Search over biaxial strain in the (001) plane for a target density in Hf3TiN4 (I4/mmm)

The question is at which biaxial strain in the (001) plane the density of Hf3TiN4 (I4/mmm) reaches 12.10 g/cm³, within 0.04 g/cm³. Calculations with PET-MAD-S 1.6 in UPET 0.3.1 answer it. Runs are available only at -1.2, 0, +1.2 and +2.4 %.

Run one is at 0 % and gives 11.87 g/cm³.

So far the result is too low. Because stretching a crystal usually lowers its density, the search moved to −1.2 %. That run gave 12.12 g/cm³.

No further runs are needed. The tolerance is met.

By interpolation, the setting for exactly 12.10 g/cm³ is about −1.10 %.